We look for the pressure at which the volume per atom of Ge5PbC2 (P3m1) equals 16.568 Å³, allowing a tolerance of 0.100 Å³. The answer comes from calculations with SevenNet-0 in SevenNet. The data set covers the settings 0, 4, 8 and 16 GPa and no others.

We begin at 16 GPa, where the calculation gives 15.613 Å³. Because pressure lowers the volume per atom, a result that is too low tells us which side to search on. The next run uses 4 GPa and gives 17.206 Å³.

The last two results, joined by a straight line, reach the target at about 8.8 GPa. Taking the nearest available setting, 8 GPa, gives 16.565 Å³. This is close enough to 16.568 Å³ to stop, after three runs in total.